Selecting a crystal from crystals of space group Cmcm by its effective hole mass

I search 11 crystals of space group Cmcm for an effective hole mass of 0.46 mₑ, within 0.06 mₑ, calculating each candidate in turn with PBEsol in GPAW. For each candidate, the band gap from earlier calculations is:

| candidate | band gap (eV) |
|---|---|
| CsRbPt3S4 | 1.43 |
| NaMgVO4 | 3.57 |
| SnSbClO2 | 1.39 |
| Li9Sb2As | 0.46 |
| RbY2CuS4 | 0.90 |
| Sn2IF3 | 2.15 |
| MgMoO4 | 3.87 |
| NaBBr4 | 4.19 |
| LaY2NbO7 | 3.01 |
| CsCu2I3 | 2.11 |
| Na2Si2Se5 | 2.44 |

The choice follows what earlier results show for crystals of space group Cmcm, namely that the effective hole mass tends to rise with the band gap.

The search begins with CsRbPt3S4. Its effective hole mass is 1.14 mₑ. That is too high, so I take a crystal with a smaller band gap next: Li9Sb2As, whose band gap is 0.46 eV. It gives 0.45 mₑ. The result lies within the tolerance, so this crystal is the one sought.